Search over biaxial strain in the (10-10) plane for the volume per atom of Al4Ni3Cu2Pt (P3m1)

Question: at which biaxial strain in the (10-10) plane does the volume per atom of Al4Ni3Cu2Pt (P3m1) reach 13.76 Å³, within 0.01 Å³? The answer is obtained from PBEsol calculations in VASP. Calculations are available only at -0.5, 0, +0.5 and +1 %.

Starting at +0.5 %, the value obtained is 13.69 Å³.

The result is too low. The next setting, +1 %, was taken on the side indicated by the fact that stretching a crystal usually gives it more volume. It gave 13.76 Å³. This meets the target within the tolerance. No further runs were made.